Using PBEsol in GPAW 26.7.0, we calculate the electron affinity of 9 films with (111) faces one by one until one reaches 5.79 eV within 0.20 eV. Earlier calculations have already provided the band gap of every candidate:

```
candidate      crystal structure                               film  band gap (eV)
SrF2(111)               fluorite                              6.6 Å           6.41
Cs2TeCl6(111)              Fm-3m                              6.0 Å           2.72
Ca2OsH6(111)               Fm-3m                              8.3 Å           2.73
Si4F(111)                      –   13 Å, H-capped, F at the surface           0.69
Rb2PdCl6(111)              Fm-3m                             22.7 Å           1.24
Sr3H2F4(111)                   –             10 Å, H at the surface           4.35
Na4Li2S3(111)                  –            11 Å, Li at the surface           2.71
Ge4Cl(111)                     –  13 Å, H-capped, Cl at the surface           0.22
Si(111)                  diamond                   12.6 Å, H-capped           0.86
```

Earlier results for films with (111) faces show that those with a larger band gap mostly have a smaller electron affinity. This guides the choice.

1. The first calculation, for SrF2(111), gives 1.31 eV.
2. This is too low, so next is a crystal with a smaller band gap: Rb2PdCl6(111), with 1.24 eV. It gives 5.42 eV.
3. A straight line through the last two results puts the target at a band gap of about 0.77 eV. Of the remaining candidates, Si4F(111) comes nearest (0.69 eV) and gives 5.86 eV.

The target of 5.79 eV is met, and the search ends with this crystal.